A screen of point defects in crystals that contain silicon by maximum gap near the Fermi level

Among 10 point defects in crystals that contain silicon, the question is which has a maximum gap near the Fermi level of 4.919 eV, within 0.200 eV. To answer it, candidates are calculated in turn with PBEsol in the unnamed code. The following table collects the distance to the site's neighbours of the candidates from earlier calculations.

| candidate | crystal structure | defect | mean distance to neighbours (Å) |
|---|---|---|---|
| SiGe | zinc blende | Sb-doped, cell of 54 atoms | 2.6109 |
| Mg2Si2AsP3 | C2 | Te-doped, cell of 32 atoms | 2.7162 |
| MgSiP2 | I-42d | Ga-doped, cell of 64 atoms | 2.3398 |
| SiO2 | I-42d | 12.5% Li | 1.8490 |
| ZnCdSi2As4 | I-4 | Au-doped, cell of 64 atoms | 2.5133 |
| Si3Ge | P2/m | Al-doped, cell of 32 atoms | 2.4319 |
| ZrSiO4 | I4_1/amd | Hf-doped, cell of 48 atoms | 2.1866 |
| Ca2SiO4 | I4/mmm | Ga-doped, cell of 35 atoms | 1.9297 |
| SiGeSnN4 | Pm | 12.5% C | 1.9066 |
| SiGe2SnO8 | Cmm2 | 25% Ga | 1.9772 |

Earlier data on point defects in crystals that contain silicon show a tendency that helps here. Those with a larger distance to the site's neighbours mostly have a smaller maximum gap near the Fermi level, and the next candidate is chosen accordingly.

1. First calculated is Hf-doped ZrSiO4, and the result is 4.705 eV.
2. Since the result lies below the target, we turn to a crystal with a smaller distance to the site's neighbours. This is Ga-doped Ca2SiO4, at 1.9297 Å, and it gives 4.377 eV.
3. The result for Ga-doped Ca2SiO4 moved away from the target, against the rule of thumb, so the distance to the site's neighbours is not all that counts. The search continues. Since the result lies below the target, we turn to a crystal with a smaller distance to the site's neighbours. This is SiO2 with 12.5% Li, at 1.8490 Å, and it gives 5.022 eV.

This is close enough to 4.919 eV, so this crystal is the answer to the search.